**Selecting from crystals that contain lanthanum by c-axis Drude plasma energy**

This search goes through 9 crystals that contain lanthanum to find one with a c-axis Drude plasma energy of 6.234 eV within 0.200 eV. The calculations use PBEsol in VASP, one crystal at a time. Earlier calculations provide the volume per atom for every candidate, as summarised below.

<table>
<tr><th>candidate</th><th>structure</th><th>volume per atom (Å³)</th></tr>
<tr><td>LaC2</td><td>I4/mmm</td><td>16.5</td></tr>
<tr><td>LaCu2Si2</td><td>I4/mmm</td><td>16.6</td></tr>
<tr><td>LaGaRu</td><td>P4/nmm</td><td>22.1</td></tr>
<tr><td>La3Sb2S</td><td>P-3m1</td><td>30.4</td></tr>
<tr><td>CaLa</td><td>P4/nmm</td><td>37.4</td></tr>
<tr><td>LaCu2</td><td>P6/mmm</td><td>19.8</td></tr>
<tr><td>LaAl2Ge2</td><td>P-3m1</td><td>22.0</td></tr>
<tr><td>LaRuSi</td><td>P4/nmm</td><td>20.8</td></tr>
<tr><td>LaIrGe3</td><td>I4mm</td><td>19.6</td></tr>
</table>

The choice of candidates is guided by earlier results for crystals that contain lanthanum, in which a larger volume per atom mostly came with a lower c-axis Drude plasma energy. Starting with LaRuSi, we obtain a c-axis Drude plasma energy of 4.032 eV. This is too low, so a crystal with a smaller volume per atom is next: LaC2, whose volume per atom is 16.5 Å³. It gives 6.588 eV. Following a straight line through the last two results, the target should lie near a volume per atom of 17.1 Å³. The closest remaining candidate, LaCu2Si2 at 16.6 Å³, gives 4.937 eV. The search was stopped after three runs. Its rule, together with the values obtained, points to a volume per atom somewhere between 16.5 Å³ and 16.6 Å³, and no untried candidate lies there. The closest result was the one for LaC2, which gave 6.588 eV.